Among 12 crystals that contain tantalum, we seek one whose density is 6.9 g/cm³ within 0.1 g/cm³, calculating candidates one by one with PBE+D3(BJ) in VASP 6.6.1.

The table gives the known mean atomic mass of every candidate.

```
candidate   structure  mean atomic mass (u)
TaNbTe2Se2       P3m1                114.50
TaSbC2         P6_3mc                 81.68
TaMoSeS3        P-3m1                 75.34
TaMoSe2S2       P-6m2                 83.16
TaVWMoO11         R3m                 45.84
TaMoTe2Se2       P3m1                115.01
TaWSeS3          C2/m                 89.99
YTaBr4Cl4          P2                 73.13
TaMo2Se3S3       P3m1                 78.44
TaBiPI           P3m1                136.95
Ta2InBiSe8         P2                109.79
TaBiTe4        Pmn2_1                150.05
```

The choice is guided by earlier results for crystals that contain tantalum: in these, a higher mean atomic mass mostly comes with a higher density. First, TaBiPI is calculated, giving a density of 9.4 g/cm³. Since the result exceeds the target, the next choice is TaMoSe2S2, whose mean atomic mass of 83.16 u is lower. It yields 7.2 g/cm³. A straight line through the last two results puts the target at a mean atomic mass of about 75.83 u. Of the remaining candidates, TaMoSeS3 comes nearest with 75.34 u and gives 6.7 g/cm³. Joining the last two points by a straight line gives about 78.47 u as the mean atomic mass for the target. Among those left, TaMo2Se3S3 at 78.44 u is nearest, with a result of 6.9 g/cm³. With this result the crystal sought is found, and no further candidates are examined.